At which biaxial strain in the (0001) plane does the density of states near the Fermi level of TaSe2 (R-3m) equal 0.549 states/eV per atom, within 0.004 states/eV per atom? optB88-vdW calculations in VASP 6.6.1 are used to answer this. Structural relaxation had been carried out beforehand with r2SCAN+D3(BJ). Runs are available at -1.6, -0.8, 0, +0.8 and +1.6 % and at no intermediate or further settings.

At 0 %, the first calculation gives 0.568 states/eV per atom. This is too high. Since one run does not show which direction to go, a second run is made at -1.6 %. It gives 0.534 states/eV per atom. A straight line through the last two runs reaches the target at about -0.89 %. The nearest available setting is -0.8 %, which gives 0.549 states/eV per atom. Since this is close enough to 0.549 states/eV per atom, the search is complete.